## Share of Pt replaced by Pd as a control parameter for the Poisson's ratio of PtAs2 (Pa-3)

The question addressed here is at which share of Pt replaced by Pd the Poisson's ratio of PtAs2 (Pa-3) reaches 0.281, within 0.001. It is answered by PET-OMAD-S calculations in UPET 0.3.1. Calculations can be carried out only at 0, 25, 50, 75 and 100 %.

At 100 %, the first calculation yields 0.300. The search began at an extreme of the available settings. The value obtained there was too high, which leaves only settings on one side. Of these, 50 % is taken next and gives 0.281. This value meets the target of 0.281 within the tolerance, and no further run is needed.